The aim here is a volume per atom of 23.5 Å³ for ZnCdSeS (Pmm2), accurate to 0.1 Å³, and the setting to vary is the biaxial strain in the (001) plane. All runs use Stillinger-Weber in LAMMPS 22 Jul 2025. We should keep in mind that runs can only be made at the following settings: -3, -2, -1 and 0 %.

The first run, at 0 %, gives 23.8 Å³.

The value so far is too high. Since stretching a crystal usually gives it more volume, the next setting should lie on the side this indicates, and so we take -2 %, which gives 23.2 Å³.

If we draw a straight line through the last two points, it meets the target near -1.0 %. We take -1 %, the closest setting we have, and obtain 23.5 Å³.

That lies within the tolerance of the target, so the search ends here.